In this section I try to find which of 12 crystals of space group R3m that contain arsenic has a bulk modulus of 40 GPa to within 2 GPa, calculating the bulk modulus of one candidate after another with MACE-MPA-0 in MACE 0.3.16. The following table summarises the formation energy of each candidate as known from earlier calculations.

```
candidate    formation energy (eV/atom)
Al5B2As5P2                      -0.2074
In4As3P                         -0.2385
Cu4SnAs10                        0.0289
In5As2P2N                       -0.0732
AlIn4As5                        -0.2723
Al4Ga3As3P4                     -0.4872
GaBiSbAs                         0.0621
YAsO3                           -2.5483
Al2In5As5P2                     -0.2882
CuGeAsS                         -0.2284
Al3Ga4InAs8                     -0.3759
In5AsP3N                        -0.0811
```

Earlier results for crystals of space group R3m that contain arsenic show that those with a higher formation energy mostly have a lower bulk modulus, and this trend was used to guide the choice of candidates.

I started with Al5B2As5P2, and its bulk modulus comes out as 85 GPa. Because the last result is too high, GaBiSbAs was taken next, as its formation energy of 0.0621 eV/atom is higher, and the calculation gives 39 GPa. This meets the target of 40 GPa within the tolerance, so the search ends with this crystal after two runs.